Among 14 crystals of space group Pm, we look for one whose formation energy lies within 0.0700 eV/atom of -0.8362 eV/atom. The calculations use MACE 0.3.16 at the MACE-MPA-0+D3(BJ) level, one candidate at a time. The candidates and their volume per atom, as found in earlier calculations, are as follows.

| candidate | volume per atom (Å³) |
|---|---|
| Cd4Te3Se | 33.5 |
| Al5Ga3In2N10 | 9.5 |
| MgZn2GaInO6 | 12.1 |
| AlGa2InSbP3 | 23.4 |
| Cd2Hg6Te6SeS | 33.2 |
| MgZn2CdTe4 | 31.4 |
| ZrPtSe2S2 | 21.7 |
| Sb8TeSe5S6 | 26.2 |
| MgGa2In2CdO8 | 12.5 |
| Bi3SbTe6 | 33.3 |
| LiInBi7SbTe14 | 32.3 |
| In7BAs2P6 | 24.5 |
| GaIn5As5P | 27.2 |
| Sb2Te2Se | 29.8 |

Earlier results for crystals of space group Pm show that those with a larger volume per atom mostly have a higher formation energy, and this guides the choice of the next candidate. For the first candidate, LiInBi7SbTe14, the result is -0.2952 eV/atom. As the value exceeds the target, a crystal with a smaller volume per atom is chosen next. This is Sb8TeSe5S6, at 26.2 Å³, and the result is -0.3117 eV/atom. Since the value is too high, AlGa2InSbP3 is tried next because of its smaller volume per atom of 23.4 Å³. Its result is -0.2554 eV/atom. The rule of thumb fails for AlGa2InSbP3, whose result lies further from the target. The volume per atom alone does not decide the outcome, and the search carries on. As the value exceeds the target, a crystal with a smaller volume per atom is chosen next. This is MgGa2In2CdO8, at 12.5 Å³, and the result is -1.9650 eV/atom. A straight line through the last two results puts the target at a volume per atom of about 19.7 Å³. Of the remaining candidates, ZrPtSe2S2 comes closest (21.7 Å³), and it gives -0.8756 eV/atom. As this falls within the tolerance, the search ends with this crystal after five runs.